We sought, among 14 crystals that contain oxygen, a crystal with a band gap of 4.512 eV to within 0.200 eV. Candidates were calculated one after another with PBE+D3(BJ) using CP2K.

As a starting point, the table below lists the formation energy of each candidate as obtained in earlier calculations.

```
candidate  structure  formation energy (eV/atom)
AlAuO2        P4/mmm                     −1.0719
SiGeO4        C222_1                     −2.1034
Bi4PBrO4        C2/m                     −0.8091
AuBiH4O4        P2/m                     −0.8149
Sb4TeSe4O         Cm                     −0.2971
GeO2           I-4m2                     −1.5033
Bi3Te2O        P-3m1                     −0.3204
AgBiH4O4        P2/m                     −0.8185
Li2HIO          Pnma                     −1.5632
SnSiO4            P2                     −1.9303
HgBiO2        P2_1/m                     −0.7387
AlBiO3           R3c                     −2.1485
Se3O4           Pmmm                     −0.1157
CsLuC2O6        C2/c                     −2.1546
```

Among crystals that contain oxygen, a higher formation energy has mostly been found together with a smaller band gap in earlier results, and the selection of candidates was guided accordingly.

We began with AuBiH4O4, for which the band gap is 2.117 eV. The value lies below the target. The next candidate, SnSiO4, has a lower formation energy of −1.9303 eV/atom and gives 2.098 eV. The value for SnSiO4 departs further from the target, against the expected trend, so the formation energy evidently does not determine the outcome alone. With the value below the target, the search moved to CsLuC2O6, a crystal with a lower formation energy (−2.1546 eV/atom), which gives 4.383 eV. This crystal thus satisfies the target of 4.512 eV within the tolerance and is the one sought.